This section searches 16 crystals that contain germanium for a crystal with a minimum direct gap of 3.3 eV, to within 0.2 eV. Each candidate in turn is calculated in GPAW with PBE0@PBE. Before these calculations, all structures were relaxed with PBEsol.

The following table gives the mean atomic mass, known already, for all candidates.

| candidate | structure | mean atomic mass (u) |
|---|---|---|
| Al2Ge2O7 | C2/c | 28.3 |
| Si5Ge | I-4m2 | 35.5 |
| HfSi2GeO8 | Pm | 36.3 |
| Ca4SiGe | P4/mmm | 43.5 |
| ZrGeO4 | P-4m2 | 38.0 |
| SiGe | Pmma | 50.4 |
| Si2GeSnO8 | Immm | 31.3 |
| SiGe5N8 | F-43m | 35.9 |
| Zr3GeO8 | C2/m | 39.5 |
| Mg2SiGeN4 | P2_1 | 25.7 |
| Au2GeS3 | Cc | 93.8 |
| SiGePbN4 | Pm | 52.0 |
| ZrGe2SnO6 | R3m | 45.1 |
| GeC | P6_3mc | 42.3 |
| Mg2GeH2O5 | Imm2 | 20.3 |
| HfGe5N8 | I-4 | 46.7 |

For crystals that contain germanium, earlier results link a higher mean atomic mass to a smaller minimum direct gap in most cases. The choice of the next candidate follows this rule. We begin with GeC, which gives 4.9 eV. Being too high, the value points to a higher mean atomic mass. Accordingly, SiGePbN4 (52.0 u) is calculated next, giving 2.3 eV. The linear estimate from the last two results is a mean atomic mass of about 48.3 u. Closest to this among those left is HfGe5N8 at 46.7 u, giving 3.5 eV. Here the target of 3.3 eV is met, and the crystal in question has been found after three runs.